### The Young's modulus of crystals of space group I-4: a screening for a target value

The search covers 9 crystals of space group I-4. The target is a Young's modulus of 35.4 GPa with a tolerance of 3.0 GPa, and each candidate is calculated singly with MACE-MPA-0 in MACE 0.3.16. The starting point is the volume per atom of each candidate, taken from earlier calculations. The table lists them.

| candidate | volume per atom (Å³) |
|---|---|
| Li2CdSiTe4 | 31.714 |
| Li2CdSiSe4 | 25.039 |
| Al5SbP4 | 22.203 |
| Be2SiSnP4 | 18.341 |
| AlInAg2Te4 | 33.336 |
| Ta2GeSnO8 | 11.472 |
| ZnCu2SnO4 | 13.242 |
| Li2CdSiS4 | 21.208 |
| Ga2CdO4 | 15.074 |

Earlier results for crystals of space group I-4 show that the volume per atom and the Young's modulus mostly move in opposite directions. This trend guides the choice of candidates.

The calculation begins with Ta2GeSnO8 and yields 97.4 GPa.

This result is too high. A crystal with a larger volume per atom is taken next. This is Li2CdSiSe4, with a volume per atom of 25.039 Å³, and it gives 37.7 GPa.

It meets the target of 35.4 GPa within the tolerance. The search ends after two runs.